Screening crystals that contain sulfur by minimum direct gap

The task is to find which of 13 crystals that contain sulfur comes to a minimum direct gap of 0.66 eV, allowing 0.09 eV. The candidates are calculated with PBEsol+D3(BJ) in GPAW, one at a time. The mean atomic mass of each candidate is already known and is listed in the table below.

| candidate | mean atomic mass (u) |
|---|---|
| ZnS (zinc blende) | 48.72 |
| Mg2SeS (R-3m) | 39.91 |
| Zn3HgS4 (P3m1) | 65.62 |
| KLaS2 (R-3m) | 60.53 |
| Li2Ga2TeS3 (C2) | 47.14 |
| GaInS2 (R3m) | 62.17 |
| Ga2SeS (P3m1) | 62.62 |
| Zn4TeSe2S (P3m1) | 72.39 |
| K2S (antifluorite) | 36.75 |
| Li2S (P6_3/mmc) | 15.31 |
| MgZn2SeS2 (P3m1) | 49.69 |
| Al2SeS (P-6m2) | 41.25 |
| MgHgS2 (R3m) | 72.25 |

Earlier results for crystals that contain sulfur show that those with a higher mean atomic mass mostly have a lower value of the minimum direct gap. This was used to guide the choice of candidates.

The first candidate is Li2S, and its minimum direct gap comes out as 3.50 eV. This is too high, so the next candidate has a higher mean atomic mass: KLaS2, with 60.53 u. It gives 2.64 eV. Since the result is above the target, a crystal with a higher mean atomic mass is chosen next. This is Zn4TeSe2S, whose mean atomic mass is 72.39 u, and it gives 0.44 eV. The last two results give a straight line. The target lies at a mean atomic mass of about 71.20 u. Of the candidates left, MgHgS2 is closest (72.25 u). It gives 0.81 eV. At this point the search has to end. The results so far, read together with the rule we followed, point to a mean atomic mass somewhere between 72.25 u and 72.39 u, but there is no candidate left to try in that interval. Of the four runs, the one for MgHgS2 came nearest, giving 0.81 eV.